**Finding the biaxial strain in the (0001) plane at which TaNbC2 (P-6m2) reaches a target density**

Using CP2K with PBE, we search for the biaxial strain in the (0001) plane that gives TaNbC2 (P-6m2) a density of 9.471 g/cm³, accepting any result within 0.020 g/cm³ of this value. Within the present set of calculations, the setting can take only the values -0.8, 0, +0.8 and +1.6 %, and values in between are not accessible.

At +0.8 %, the starting point of the search, the result is 9.236 g/cm³. As the current result is too low and stretching a crystal usually lowers its density, the search continues on the side this indicates, with 0 %. That run gives 9.360 g/cm³. Drawing a straight line through the two most recent results, we estimate that the target is reached near -0.72 %. We therefore run at -0.8 %, the closest available setting, and obtain 9.485 g/cm³. That is close enough to the target, so the search stops at this point, having taken three runs.